We want the pressure at which Zr2TiVS8 (P-3m1) has a volume per atom of 18.91 Å³, to within 0.07 Å³. To find it we run SevenNet-0+D3(BJ) in SevenNet 0.13.0 at several settings. The setup allows runs at 0, 1, 2 and 4 GPa and at nothing in between.

At 0 GPa the result is 19.39 Å³.

The current result is too high. It helps to recall that pressure lowers the volume per atom. Following that, we moved to 1 GPa, with a result of 18.93 Å³.

That is within the tolerance, so the search ends here.